The aim is to find, among 14 crystals that contain gallium, a crystal with a minimum direct gap of 0.56 eV, accepted within 0.10 eV. Each candidate is calculated separately with rVV10, using VASP.

The table below lists the mean nearest-neighbour distance of each candidate, taken from earlier calculations.

```
candidate  structure  mean nearest-neighbour distance (Å)
GaB2As3         Imm2                               2.1666
GaSe             R3m                               2.4991
Ga2B2PN3        Pmm2                               1.7191
GaInP2         P-4m2                               2.4591
GaB3P2N2        Pmm2                               1.6207
AlGaIn2S4      I-42m                               2.4987
LuGaIn2O6      P-6m2                               2.0963
GaInSeS        P-6m2                               2.5482
ScGaIn2O6      P-6m2                               2.0661
GaSe        P6_3/mmc                               2.4988
AlGaS2Br2       Pmm2                               2.4717
GaB2P3          Imm2                               2.0479
GaAl3N4        P-43m                               1.9204
NaGaO2          R-3m                               2.1405
```

Earlier results for crystals that contain gallium show that those with a larger mean nearest-neighbour distance mostly have a smaller minimum direct gap. The next candidate is chosen with this in mind. Starting with ScGaIn2O6, the calculated minimum direct gap is 1.59 eV. The result is above the target. The search therefore moves to a crystal with a larger mean nearest-neighbour distance, GaInP2 (2.4591 Å), which gives 0.52 eV. This crystal is the one that was looked for, so the search ends here.